The question here is at which biaxial strain in the (001) plane the density of Ti2W5 (Fmmm) reaches 15.21 g/cm³, within 0.02 g/cm³. We answer it with PET-OMat-S calculations in UPET 0.3.1. The available settings are limited to -2.25, -1.5, -0.75 and 0 %.

The first calculation is done at 0 %. It comes out at 14.86 g/cm³.

Our current value is too low, and stretching a crystal usually lowers its density. The search therefore moves to -0.75 %, which gives 14.97 g/cm³.

A linear estimate from the last two runs points to about -2.39 %. The nearest setting we can use is -2.25 %, and it gives 15.20 g/cm³.

That is within the tolerance, so the search ends here.